Which of 8 crystals that contain indium has a volume per atom of 13.5 Å³, to within 0.5 Å³? Candidates are calculated one after another with PW91 in VASP.

The following table lists the candidates together with their mean atomic mass, which is already known.

\begin{tabular}{lr}
\hline
candidate & mean atomic mass (u) \\
\hline
InSb (zinc blende) & 118.3 \\
Ga2InAsP2 (P3m1) & 65.2 \\
GaInN2 (P-4m2) & 53.1 \\
ScInO3 (P6\_3/mmc) & 41.6 \\
Sc2Al2InN5 (Imm2) & 32.9 \\
In2AsN (Pmn2\_1) & 79.6 \\
AlGa2InAs4 (P-4m2) & 72.6 \\
Nb3In (Pm-3n) & 98.4 \\
\hline
\end{tabular}

Previous results for crystals that contain indium suggest that the volume per atom is mostly larger when the mean atomic mass is higher, and the candidates are chosen accordingly. The first candidate is AlGa2InAs4, whose volume per atom comes out as 25.0 Å³. That is too high, so the next candidate has a lower mean atomic mass: ScInO3, at 41.6 u. It gives 13.2 Å³. This crystal therefore meets the target of 13.5 Å³ within the tolerance and is the one sought.